We searched 10 crystals with the rock-salt structure for one with a density of 2.087 g/cm³, within 0.300 g/cm³, computing the density of each candidate in turn with RPBE in the unnamed plane-wave code. For each candidate the mean atomic mass was known beforehand, as the table shows.

```
candidate  mean atomic mass (u)
LiCl                         21
GeSe                         76
EuS                          92
BaS                          85
LaSe                        109
ScAs                         60
EuO                          84
HfN                          96
TiH                          24
NaH                          12
```

Among crystals with the rock-salt structure, a higher mean atomic mass has mostly gone with a higher density in earlier results, and this guides which candidate to try.

For EuO, the first candidate, the density is 8.252 g/cm³. Since the result is too high, we chose LiCl, whose mean atomic mass is lower at 21 u, and obtained 1.935 g/cm³. This is within the tolerance, so the crystal sought has been found after two runs.